Suppose we need AlGaAsN (Pmm2) with a volume per atom of 16.524 Å³, within 0.009 Å³. Which strain along [100] under uniaxial stress achieves this? Calculations with PET-OMat-S in UPET 0.3.1 will tell. Calculations are available only at the following settings: -0.75, 0, +0.75 and +1.5 %.

To start, we try +1.5 %, which gives 16.707 Å³. The value so far is too high. Because stretching a crystal usually gives it more volume, the next setting should lie on the side this indicates, so we try 0 %. It gives 16.572 Å³. From a linear estimate based on the last two results, the target lies near −0.53 %. At −0.75 %, the closest setting, the result is 16.527 Å³. Since this result is within the tolerance of the target, no further run is needed.